### Finding the share of O replaced by S that gives Ag2O (Pn-3m) a chosen lattice parameter a

Here the share of O replaced by S serves as the setting to be tuned. The goal is a lattice parameter a of 4.88 Å for Ag2O (Pn-3m), within 0.03 Å, as calculated with PBEsol in the unnamed code. The search is restricted to 0, 25, 50, 75 and 100 %, since runs are possible at these settings alone.

Starting at 75 %, the calculation returns 5.18 Å.
The value exceeds the target. A second setting, 25 %, is tried to see how the result responds. It gives 4.87 Å.
The result meets the target of 4.88 Å within the tolerance. No further run is needed, and the search ends after two runs.